Which of 12 films that contain nitrogen has a minimum direct gap of 3.212 eV, within 0.100 eV? The minimum direct gap is calculated with PBEsol in VASP 6.6.1, one candidate at a time.

The mean nearest-neighbour distance of every candidate is already known from earlier calculations. The table lists these values.

```json
[
  {"candidate": "NaNO2(100)", "crystal structure": "Imm2", "film": "5.3 Å", "mean nearest-neighbour distance (Å)": 1.5522},
  {"candidate": "Ga2PN(11-20)", "crystal structure": "P3m1", "film": "7.0 Å", "mean nearest-neighbour distance (Å)": 1.9980},
  {"candidate": "Sc4InN5(010)", "crystal structure": "Immm", "film": "9.0 Å", "mean nearest-neighbour distance (Å)": 2.2001},
  {"candidate": "AlBN2(11-20)", "crystal structure": "P3m1", "film": "12.8 Å", "mean nearest-neighbour distance (Å)": 1.5804},
  {"candidate": "AlN(001)", "crystal structure": "rock salt", "film": "8.1 Å", "mean nearest-neighbour distance (Å)": 2.0104},
  {"candidate": "Al3InN4(11-20)", "crystal structure": "P3m1", "film": "8.0 Å", "mean nearest-neighbour distance (Å)": 1.8792},
  {"candidate": "GaNO4(100)", "crystal structure": "I-4", "film": "9.1 Å", "mean nearest-neighbour distance (Å)": 1.4285},
  {"candidate": "InN(110)", "crystal structure": "zinc blende", "film": "5.3 Å", "mean nearest-neighbour distance (Å)": 2.0881},
  {"candidate": "ScAlInN3(11-20)", "crystal structure": "P3m1", "film": "6.2 Å", "mean nearest-neighbour distance (Å)": 2.0129},
  {"candidate": "NaTaN2(11-20)", "crystal structure": "R-3m", "film": "6.2 Å", "mean nearest-neighbour distance (Å)": 2.0775},
  {"candidate": "BN(10-10)", "crystal structure": "wurtzite", "film": "13.2 Å", "mean nearest-neighbour distance (Å)": 1.5181},
  {"candidate": "KSeCN(010)", "crystal structure": "Pbcm", "film": "10.0 Å", "mean nearest-neighbour distance (Å)": 1.7509}
]
```

Earlier results hold a useful trend for films that contain nitrogen. Their minimum direct gaps mostly fall as their mean nearest-neighbour distances rise, so a larger mean nearest-neighbour distance points to a smaller minimum direct gap, and this guides the choice.

1. The first candidate is NaNO2(100), with a minimum direct gap of 2.327 eV.
2. The result is too low. With a smaller mean nearest-neighbour distance of 1.4285 Å, GaNO4(100) is next and gives 3.206 eV.

This crystal is the one sought, and the search ends.